Which of 15 crystals of 5 elements has a band gap of 3.9 eV, within 0.1 eV? Candidates are calculated one by one, using r2SCAN in GPAW.

For guidance, the mean atomic mass of each candidate, already known, is tabulated below.

| candidate | mean atomic mass (u) |
|---|---|
| MgAl2In2CdS8 (Imm2) | 48 |
| Y2Re4SiGeC2 (Amm2) | 105 |
| CsNaPdI2Br4 (I-4m2) | 93 |
| KMgNiIO6 (P312) | 34 |
| CdAg2SnTe2Se2 (Fmm2) | 108 |
| ZrHfTiRuN4 (Pm) | 59 |
| Al8In2Sb4AsP5 (Cm) | 58 |
| BaCaZrTiO6 (F-43m) | 41 |
| Cd2Bi2S4IBr (Cm) | 98 |
| Sr4Al3GaSi4H4 (P3m1) | 39 |
| Hf2TiSnPb4O12 (I4mm) | 77 |
| Ba2LaNbCu2O8 (P4/mmm) | 54 |
| Al8In2Sb2As3P5 (Cm) | 53 |
| Zn2Ge2SbAsP2 (P1) | 67 |
| MgZnSiGeO6 (Cc) | 29 |

Among crystals of 5 elements, a higher mean atomic mass has generally gone with a smaller band gap in earlier results, and the search is steered accordingly.

We began with ZrHfTiRuN4, which gives 0.0 eV. This is below the target, so a crystal with a lower mean atomic mass was chosen next: MgZnSiGeO6, whose mean atomic mass is 29 u. It gives 3.9 eV. The result lies within tolerance of the target of 3.9 eV, so the search closes with this crystal.